The target was an entropy at 298 K of 27.3 J/(K·mol of atoms), within 0.1 J/(K·mol of atoms), for CaS (rock salt), to be reached by choosing the pressure. The calculations were done with PBE in Quantum ESPRESSO. No runs were possible at settings other than 0, 1, 2, 3 and 4 GPa.

The first run, at 0 GPa, gave 28.8 J/(K·mol of atoms). Because the first run had already used an extreme setting and its value was too high, the search could only move in one direction. The next run used 1 GPa, which gave 28.3 J/(K·mol of atoms). The straight line through the two latest points met the target at about 3.0 GPa. At 3 GPa, the nearest available setting, the result was 27.3 J/(K·mol of atoms). This met the target within the tolerance. In all, three runs were made.